Choice of the biaxial strain in the (001) plane for a wanted band gap in Al5SbAs3P (Imm2)

The band gap of Al5SbAs3P (Imm2) is to be brought to 1.017 eV, within 0.010 eV. The required biaxial strain in the (001) plane is found by runs with TPSS, done in VASP. The crystal structures were relaxed beforehand with PBE. This is a different method. Available settings: -1.2, 0, +1.2 and +2.4 %. No other settings can be run.

At 0 %, a first value of 1.192 eV is obtained. Too high a value is obtained. One run does not show the direction. A second run is therefore made at +2.4 %, with 1.220 eV. The wrong way was taken. The search turns back, to −1.2 %. There, 1.018 eV is found. This lies within the tolerance of the target. The search is finished after three runs.